# The bulk modulus of crystals of space group P4/mmm that contain oxygen compared with a target value

Using SevenNet-l3i5 in SevenNet 0.13.0, we calculate the bulk modulus of 13 crystals of space group P4/mmm that contain oxygen one by one until one reaches 26.49 GPa, within 6.00 GPa. The table below lists the mean nearest-neighbour distance of each candidate, taken from earlier calculations.

```
candidate,mean nearest-neighbour distance (Å)
BaSr5GaBiO2,2.82
NaTi2BiO6,2.10
NaYSn2O6,2.18
ZrTiGe2O6,2.09
Ba2NbRuO6,2.19
NaYSi2O6,1.93
KCeRu2O6,2.12
CaHfSO2,2.32
CaHf2SnO6,2.22
BaCa2PbO,2.76
ZrTiSn2O6,2.17
ZrTiPb2O6,2.17
TaRuPb2O6,2.15
```

To choose among the candidates, we use what earlier results for crystals of space group P4/mmm that contain oxygen show: a larger mean nearest-neighbour distance mostly comes with a lower bulk modulus.

We begin with BaCa2PbO. Its bulk modulus comes out as 34.28 GPa.

Because this is too high, we try BaSr5GaBiO2, which has a larger mean nearest-neighbour distance (2.82 Å), and obtain 28.61 GPa.

This crystal meets the target of 26.49 GPa, and the search stops after two runs.